Finding a crystal with a given Debye temperature among crystals of space group P4/mmm

The question is which of 11 crystals of space group P4/mmm has a Debye temperature of 245 K, within 30 K. It is answered by calculating the Debye temperature of the candidates one by one, with PET-OMat-S+D3(BJ) in UPET 0.3.1. Before the search is started, the known values of mean nearest-neighbour distance for the candidates are listed, taken from earlier calculations.

| candidate | mean nearest-neighbour distance (Å) |
|---|---|
| YSc5N6 | 2.219 |
| Rb2ICl | 3.558 |
| RbKIBr | 3.469 |
| K2NiCl4 | 2.483 |
| Sc2AlGaN4 | 2.131 |
| Mg3ZnO4 | 2.106 |
| K2CuCl4 | 2.544 |
| CsNaPb2Cl6 | 3.077 |
| KAgBr2 | 3.050 |
| CsNaPb2Br6 | 3.215 |
| YSc2AlN4 | 2.092 |

The choice of candidates can be guided by earlier results for crystals of space group P4/mmm. In those, the Debye temperature was mostly lower when the mean nearest-neighbour distance was larger.

A value of 850 K is obtained for Sc2AlGaN4, the first candidate. The result lies above the target. For this reason CsNaPb2Br6 is taken next, as its mean nearest-neighbour distance is larger (3.215 Å). A value of 138 K is obtained. The next candidate is chosen with a straight line through the last two results, which meets the target at a mean nearest-neighbour distance of about 3.052 Å. This is closest to KAgBr2 (3.050 Å), which gives 163 K. If a straight line is drawn through the last two results, the target is expected at a mean nearest-neighbour distance of about 2.509 Å. The closest candidate left is K2NiCl4 (2.483 Å), for which 230 K is obtained. The crystal that was sought has thus been found.